At which biaxial strain in the (001) plane does the Young's modulus of SiO2 (rutile) come to 539.89 GPa, within 3.00 GPa? This was determined from PBEsol calculations in Quantum ESPRESSO. Within this study, runs can be made at -3, -2, -1 and 0 % and at no other setting.

We started at 0 %, which gives 516.17 GPa. −2 % was tried next, because the first run, made at the end of the range of settings, gave a value that was too low and left candidates on one side only. It gave 560.62 GPa. A straight line through the last two runs reaches the target at about −1.1 %. The nearest available setting, −1 %, gives 539.36 GPa. After three runs, the setting −1 % gives 539.36 GPa, which meets the target of 539.89 GPa.